This section finds the pressure that gives CsSnI3 (cubic perovskite) a shortest interatomic distance of 2.62 Å. The tolerance is 0.04 Å. PBE calculations in the unnamed plane-wave code are used. Runs are possible only at -2, -1, 0, 0.3, 1.5, 3, 5, 7, 7.5, 10, 15, 30, 50, 75 and 100 GPa.

We start at 0 GPa. The result is 3.14 Å. The value so far is too high. Since pressure usually brings the atoms closer together, the next setting is 7 GPa. It gives 2.89 Å. A linear estimate from the last two runs puts the target near 14.56 GPa. We run at 15 GPa, the closest setting, and get 2.76 Å. Drawing a straight line through the last two results gives about 23.62 GPa. At 30 GPa, the nearest setting, the result is 2.62 Å. This value is within the tolerance of the target. The search took four runs in total.